Which of the crystals of space group C2/m that contain oxygen has the wanted density

Which of 9 crystals of space group C2/m that contain oxygen has a density of 8.095 g/cm³, within 0.100 g/cm³? We calculate the density for one candidate at a time, using PBEsol in VASP.

We already know the mean atomic mass for all candidates. The table shows these values.

\begin{tabular}{lr}
\hline
candidate & mean atomic mass (u) \\
\hline
HfTi2TaO8 & 49 \\
Ca2TiMn2O8 & 28 \\
ZrTiZn2O6 & 37 \\
NaLiMo2O4 & 36 \\
HfGe3O8 & 44 \\
CdCu2SnO4 & 53 \\
LuGaO3 & 59 \\
ScTaPb2O6 & 74 \\
Mn3Co3S2O4 & 39 \\
\hline
\end{tabular}

The choice was guided by earlier results for crystals of space group C2/m that contain oxygen. In that group, those with a higher mean atomic mass mostly have a higher density.

We start with ScTaPb2O6. The result is 9.243 g/cm³.

Since the result is too high, we look for a lower mean atomic mass. LuGaO3 has 59 u. Its result is 8.100 g/cm³.

This is within the tolerance. So this crystal is the one, found after two runs.